# Determination of the thickness of a film with (111) faces at which Au (bcc) attains a specified mean nearest-neighbour distance

The question considered is which thickness of a film with (111) faces brings the mean nearest-neighbour distance of Au (bcc) to 2.7640 Å, with a tolerance of 0.0040 Å. It is answered by PBEsol calculations in SIESTA. Calculations are available only at the following settings: 3.7, 8.4, 13.1 and 17.8 Å.

Starting at 3.7 Å, the value obtained is 2.6958 Å. A value that is too low at the outermost setting leaves only one direction open. This was the outcome of the first run, and the search continued with 8.4 Å, which gave 2.7382 Å. Continuing in the same direction, the calculation at 13.1 Å gives 2.7626 Å. The result is close enough to 2.7640 Å, so no further runs are needed. The search took three runs.

The table below summarises the runs described above, listed in the sequence in which they were made.

```json
[
  {"thickness (Å)": 3.7, "mean nearest-neighbour distance (Å)": 2.6958},
  {"thickness (Å)": 8.4, "mean nearest-neighbour distance (Å)": 2.7382},
  {"thickness (Å)": 13.1, "mean nearest-neighbour distance (Å)": 2.7626}
]
```